## Using the share of Zr replaced by Hf to bring the mean nearest-neighbour distance of Zr3O (R-3c) to a wanted value

The task in this exercise is to find the share of Zr replaced by Hf that brings the mean nearest-neighbour distance of Zr3O (R-3c) to 2.249 Å, to within 0.001 Å, using PBEsol as implemented in VASP. Calculations are available only at the following settings: 0, 33.3, 50, 83.3 and 100 %.

Starting at 33.3 %, the calculation yields 2.235 Å.

This is too low. With one point we cannot tell which way to go, so a second run is made at 0 %. It gives 2.249 Å.

Here the result meets the target within the tolerance, and the search is complete after two runs.